### A screen of crystals of three elements for a target minimum direct gap

Candidates are calculated one after another until one has a minimum direct gap of 2.5 eV, within 0.1 eV. The pool holds 13 crystals of three elements. The method is r2SCAN+rVV10 in the unnamed code. The volume per atom of every candidate is known from earlier calculations. It is listed below.

```
candidate  structure  volume per atom (Å³)
ZnSnO3           R-3                11.291
Al4As3P         Amm2                22.125
Bi3SbTe6          Pm                34.524
SnPb3O4         I4mm                19.173
Sc4BN5          C2/m                10.387
CdPbO2          P4mm                17.534
Sc2Cl3F3       P-6m2                15.647
Tl2ICl          Amm2                34.536
Pb2TeSe         R-3m                31.448
ZrSi3O8         Cmmm                 8.963
WMoO6         P2_1/m                12.285
Lu2Ti2O7       Fd-3m                11.274
AlGa6N7         C2/m                 9.166
```

The choice of candidate follows a rule for crystals of three elements. In earlier results, a larger volume per atom mostly came with a smaller minimum direct gap.

For Pb2TeSe, the first candidate, the minimum direct gap is 0.8 eV. The value is too low. The search moves to a smaller volume per atom. For WMoO6, with 12.285 Å³, the result is 2.7 eV. The last two results, joined by a straight line, suggest a volume per atom of about 14.302 Å³. Among those left, Sc2Cl3F3 (15.647 Å³) is closest, and it gives 2.5 eV. With this result the search is complete after three runs. This crystal is the answer.